Target: a band gap of 11.30 eV for LiF (rock salt), within 0.01 eV, reached by adjusting the strain along [001] under uniaxial stress. Each run is an HSE06@PBE calculation in GPAW. Structures were relaxed beforehand with PBEsol, not with the method used here. Runs are restricted to the settings 0, +1, +2 and +3 %.

The search begins at 0 %, which gives 11.44 eV. An extreme setting was used first and produced a result above the target. Only one side of the range is left to search. +1 % gave 11.38 eV. A straight line through the last two runs reaches the target at about +2.3 %. The nearest available setting, +2 %, gives 11.30 eV. This is within the tolerance of the target, and the search ends.